Strain along [0001] under uniaxial stress required for a given volume per atom of FeRuBi2O6 (R3)

This section determines the strain along [0001] under uniaxial stress required for FeRuBi2O6 (R3) to reach a volume per atom of 13.044 Å³ within 0.010 Å³. All runs were performed in the chgnet package at the CHGNet 0.3.0 level. The runs are restricted to the settings -1.6, -0.8, 0, +0.8 and +1.6 %.

Starting at 0 % gave 13.075 Å³. As the result is too high and stretching a crystal usually gives it more volume, the search was moved accordingly. With -1.6 %, 12.968 Å³ was obtained. From a straight line through the last two points, the target is expected at approximately -0.46 %, so the nearest available setting, -0.8 %, was used next, giving 13.022 Å³. Neither -0.8 % nor 0 % gives a result within the tolerance of the target, although 13.044 Å³ lies between the two. No further settings are available between them. The best result is 13.022 Å³, obtained with -0.8 %, and the target corresponds to about -0.47 % on a straight line between the two results.